**Target lattice parameter c for Ba3ZnP2O (P4/mmm): search over pressure**

Goal: a lattice parameter c of 10.39 Å for Ba3ZnP2O (P4/mmm), within 0.01 Å, by varying the pressure. All runs use PBEsol in CP2K 2026.2. Calculations can be run at 0, 1.5, 3 and 4.5 GPa and at no other settings.

The search starts at 0 GPa with a result of 10.47 Å. With the value too high, the search moves toward 1.5 GPa because pressure usually shortens the lattice parameters. That run gives 10.40 Å. With this result inside the tolerance, the search for 10.39 Å is complete.